Our goal is a crystal with a minimum direct gap of 4.13 eV, within 0.10 eV, chosen from 13 crystals of three elements. The calculations use LDA in Quantum ESPRESSO, and we run them for one candidate at a time. These calculations did not relax the structures themselves. The structures had already been relaxed with PBE.

The table below lists the mean atomic mass of each candidate, which is already known:

```
candidate	structure	mean atomic mass (u)
Sc6InN7	Immm	34.47
Hf3TiO8	C2/m	59.28
TaNbO5	Pm	50.55
AlBO3	R-3c	17.16
Pb5Te2S3	I-4m2	138.74
ZrSi2N4	Pm	29.06
Zr2HfO6	Immm	50.77
KNa2S3	Amm2	30.21
Cd5Te2S3	I-4m2	91.34
MgZn3O4	P3m1	35.56
SiGeO4	P2_1	27.45
RbBrO3	R3m	42.67
ZnCd2S3	P3m1	64.40
```

Among crystals of three elements, a higher mean atomic mass mostly goes together with a smaller minimum direct gap, as earlier results show. This gives us a useful hint for choosing the next candidate.

1. Our first choice is ZnCd2S3, and the calculation gives 0.87 eV.
2. Too low, so next comes AlBO3 with a lower mean atomic mass of 17.16 u, giving 5.76 eV.
3. If we draw a straight line through the last two results, it reaches the target at a mean atomic mass of roughly 32.91 u. The closest remaining candidate is Sc6InN7 (34.47 u), which gives 0.42 eV.
4. Joining the last two results with a straight line points to a mean atomic mass near 22.44 u. We choose SiGeO4, whose mean atomic mass of 27.45 u is closest, and get 4.17 eV.

Because this result is within the tolerance, this crystal is the one we were looking for.